Among 11 crystals of space group P6_3/mmc, we look for one with a volume per atom of 18.6 Å³, within 0.3 Å³, calculating each candidate separately with PBE+U in VASP. For every candidate, the mean atomic mass is known in advance and given below.

| candidate | mean atomic mass (u) |
|---|---|
| Cs2RbV2F9 | 44.6 |
| Ba3Mn2MoO9 | 50.8 |
| MnZn4InO7 | 41.8 |
| EuRu2Ge | 106.7 |
| Sr3NdV2O9 | 43.5 |
| KNa3GdPb6 | 137.1 |
| K3Ni2F9 | 29.0 |
| GdCu8Au2Ru | 96.7 |
| Sr3LaV2O9 | 43.2 |
| BaSrCr2O6 | 42.5 |
| Gd3InCu8 | 91.2 |

The choice here is guided by earlier results for crystals of space group P6_3/mmc: a higher mean atomic mass mostly comes with a larger volume per atom. First in line is Gd3InCu8, with a calculated value of 17.6 Å³. Since the value is too low, we turn to GdCu8Au2Ru, with a higher mean atomic mass of 96.7 u. The result is 14.7 Å³. Against expectation, GdCu8Au2Ru gives a value further from the target, so the mean atomic mass is only part of the picture. The search continues. To bring the value up, the search moves to a higher mean atomic mass. With 106.7 u, EuRu2Ge is chosen, and it gives 18.4 Å³. That matches the target of 18.6 Å³, so this is the crystal that was sought.